For ZrHf4N5 (Immm), the biaxial strain in the (001) plane is varied until the density reaches 12.29 g/cm³, within 0.01 g/cm³. Each value comes from r2SCAN in VASP. Runs are only possible at the settings 0, +0.5, +1 and +1.5 %.

Starting at 0 %, the result is 12.53 g/cm³.

The value so far is too high. Since stretching a crystal usually lowers its density, the next setting is +1 %, which gives 12.37 g/cm³.

A linear estimate from the last two points puts the target near +1.50 %. We run at +1.5 %, the closest setting, and get 12.29 g/cm³.

This meets the target of 12.29 g/cm³ within tolerance, and the search ends after three runs in total.